# Search over biaxial strain in the (100) plane for a target strain normal to the plane of Si7Ge (Amm2)

Calculations (Tersoff, LAMMPS) are used to find at which biaxial strain in the (100) plane the strain normal to the plane of Si7Ge (Amm2) equals -0.6 %, to within 0.1 %. Calculations can be carried out at -1, -0.5, +0.5 and +1 % and at no other settings.

The search begins at +0.5 %, which gives -0.3 %. The value so far is too high. Since a crystal that is stretched in a plane usually gets thinner across it, the next setting was taken on the side this indicates: +1 %, which gave -0.6 %. The value is within the tolerance, and the search was stopped here, after two runs.